I want to find the share of In replaced by Al at which InP (zinc blende) has a volume per atom of 21.89 Å³, within 0.30 Å³. For this, I run CHGNet 0.3.0 calculations in the chgnet package. The set of settings I can compute is fixed to 0, 25, 50, 75 and 100 %, and no other setting can be checked.

At 0 %, the first calculation yields 26.43 Å³. I began at the extreme setting of the range. That result was above the target, which leaves only the settings on one side. With 25 % I get 24.49 Å³. A straight line through the last two runs reaches the target at about 59 %. The nearest available setting is 50 %, which gives 23.04 Å³. The linear estimate from the last two runs is about 70 %. The closest setting is 75 %. It gives 21.91 Å³. With this the target is met, and I close the search after four runs.

All runs described so far are summarized below in the order in which I carried them out.

| share replaced (%) | volume per atom (Å³) |
|---|---|
| 0 | 26.43 |
| 25 | 24.49 |
| 50 | 23.04 |
| 75 | 21.91 |